Which of these 13 crystals of the CsCl type has a density of 14.256 g/cm³? We accept anything within 0.400 g/cm³ and check candidates one by one with LDA calculations in VASP. We don't have to calculate the mean atomic mass. It is already known for all candidates:

```
candidate	mean atomic mass (u)
AlIr	110
MnAl	41
GaIr	131
GaRu	85
TiOs	119
CoSi	44
BeAl	18
NaI	75
TmZn	117
OsSi	109
InRh	109
MgTi	36
AlRh	65
```

Among crystals of the CsCl type, earlier results show that a higher mean atomic mass mostly comes with a higher density. This guides which candidate we try next.

We start with GaIr, and its density comes out as 16.013 g/cm³. The result exceeds the target, so a lower mean atomic mass is needed. TmZn has 117 u and gives 9.531 g/cm³. From the last two results, a straight line says we need a mean atomic mass of roughly 127 u. Among the remaining crystals, TiOs is nearest with 119 u. Its result is 14.009 g/cm³. This is the crystal we were looking for, so the search ends here.